The task: find which of 9 crystals of space group Imm2 reaches a mean nearest-neighbour distance of 2.33 Å, within 0.03 Å, calculating one candidate at a time with LDA in GPAW 26.7.0. Each candidate comes with a known mean atomic mass, listed below.

```
candidate    mean atomic mass (u)
Ga4PN3                      43.99
SiGe2SnO8                   35.00
ZnHg4Te5                   150.57
MgZn2Te3                    89.64
Ga2InP3                     57.86
Ga2InSb3                   103.26
ZnCdHgSe3                  102.55
Ga2InAs3                    79.84
GeBi2Te2Se2                129.10
```

For crystals of space group Imm2, earlier results link a higher mean atomic mass to a larger mean nearest-neighbour distance in most cases, which guides the choice of candidate.

For Ga4PN3, the first candidate, the mean nearest-neighbour distance is 1.99 Å. Too low. Moving to a higher mean atomic mass, the next candidate is MgZn2Te3 (89.64 u), which yields 2.61 Å. A linear estimate from the last two results points to a mean atomic mass of about 69.02 u. The nearest remaining candidate is Ga2InAs3, at 79.84 u, which gives 2.46 Å. Linear estimate from the last two results: a mean atomic mass of about 71.35 u. Next is Ga2InP3, nearest at 57.86 u, giving 2.38 Å. After four runs, the search ends without a match. The mean atomic mass sought lies between 43.99 u and 57.86 u, and none of the remaining candidates has a value there. The nearest was Ga2InP3's, at 2.38 Å.